Task: find the thickness of a film with (110) faces at which the ionisation energy of ZnBeSe2 (I-42d) reaches 5.95 eV, within 0.01 eV. Calculations use PBE in Quantum ESPRESSO. The search is confined to 3.9, 5.8, 7.8 and 9.7 Å, since runs are possible at these settings only.

The initial calculation is made at 7.8 Å and returns 5.90 eV. Too low. With one point the trend is unknown, so 9.7 Å is tried next, giving 5.85 eV.

The step was in the wrong direction. A run at 5.8 Å, on the other side, returns 5.96 eV. The search ends here, since the result is close enough to the target. Total: three runs.